Goal: a volume per atom of 14.881 Å³ for TaWMo2P4 (Pmm2), within 0.030 Å³, by varying the biaxial strain in the (001) plane. All runs use RPBE in SIESTA. Calculations can be run at -1.6, -0.8, 0, +0.8 and +1.6 % and at no other settings.

Starting at 0 %, the result is 15.156 Å³. The current value is too high. Since stretching a crystal usually gives it more volume, the next run uses -0.8 %, which gives 15.015 Å³.

The last two runs give a linear estimate of about -1.56 %, so the next run is at -1.6 %, the nearest available setting. It gives 14.878 Å³. The tolerance is met, which completes the search after three runs.